Which of 10 films that contain calcium has an ionisation energy of 4.3 eV, within 0.1 eV? The ionisation energy is calculated for one candidate at a time with LDA in SIESTA.

For each candidate, the band gap is already known from earlier calculations. The values follow.

| candidate | crystal structure | film | band gap (eV) |
|---|---|---|---|
| CaMgS2(10-10) | R-3m | 5.6 Å | 2.113 |
| CaPbTe2(11-20) | – | 9 Å, Te at the surface | 1.426 |
| Sr2Ca3Cl10(001) | – | 10 Å, Sr at the surface | 4.983 |
| CaMnO3(100) | Pnma | 5.3 Å | 0.531 |
| Ca4SbPO(100) | I4mm | 4.5 Å | 1.664 |
| CaCl2(001) | – | 10 Å, Ca at the surface | 4.950 |
| Ba2Ca3Cl10(001) | – | 10 Å, Ba at the surface | 4.627 |
| Ca3Mg2Cl10(001) | – | 10 Å, Mg at the surface | 4.805 |
| CaPbTeS(11-20) | – | 9 Å, S at the surface | 1.446 |
| CaZn2Sb2(11-20) | P-3m1 | 8.8 Å | 0.794 |

Among films that contain calcium, those with a larger band gap mostly have a higher ionisation energy. Earlier results show this. The search uses it. First comes Sr2Ca3Cl10(001), with an ionisation energy of 6.1 eV. That is too high. The next candidate has a smaller band gap. It is CaMgS2(10-10), at 2.113 eV, and it gives 4.5 eV. By a straight line through the last two results, the target lies near a band gap of 1.754 eV. Ca4SbPO(100) comes closest among the rest (1.664 eV) and gives 2.3 eV. Nothing was found in three runs. By the search rule and the results so far, the band gap of the wanted crystal lies between 1.664 eV and 2.113 eV. No candidate left to try falls there. The closest was CaMgS2(10-10)'s, 4.5 eV.